The task is to find the biaxial strain in the (001) plane giving SiGe2SnO8 (Cmm2) an effective hole mass of 1.487 mₑ, to within 0.006 mₑ. Runs are done with PBE in GPAW. Runs are possible only at -2, -1, 0, +1 and +2 %.

The first result, at 0 %, is 1.431 mₑ. This is too low, and one run does not show which way to go, so a second run follows at +1 %. It gives 1.454 mₑ. A straight line through the last two runs reaches the target at about +2.4 %. The nearest available setting, +2 %, gives 1.491 mₑ. This is within tolerance of the target, so the search ends.